### Finding the biaxial strain in the (001) plane that gives HgI2 (P4_2/nmc) the wanted volume per atom

To find the biaxial strain in the (001) plane that brings the volume per atom of HgI2 (P4_2/nmc) to 40.43 Å³, within a tolerance of 0.05 Å³, a sequence of PBE+D3(BJ) calculations was run with VASP. In practice this question can only be addressed at -2.4, -1.2, 0, +1.2 and +2.4 %, since these are the only settings at which runs are possible.

At 0 %, the initial calculation yields 40.19 Å³. The result so far was too low, and since stretching a crystal usually gives it more volume, the next run used +1.2 %, which gave 40.44 Å³. The result is therefore close enough to the target, and the search concluded after two runs.